The workflow varies the share of Li replaced by K for LiF (rock salt). It stops when the calculated volume per atom is within 0.500 Å³ of 12.160 Å³. All runs use PBEsol in Quantum ESPRESSO. Only the settings 0, 25, 50, 75 and 100 % are available for runs.

A first calculation is made at 0 %. It returns 8.037 Å³. The first run used the setting at one end of the range, and its value is too low. Only settings on one side of it remain. The next run uses 25 %. It gives 12.230 Å³. This meets the tolerance. The workflow ends the search. Interpolation gives about 24.6 % as the setting for exactly 12.160 Å³.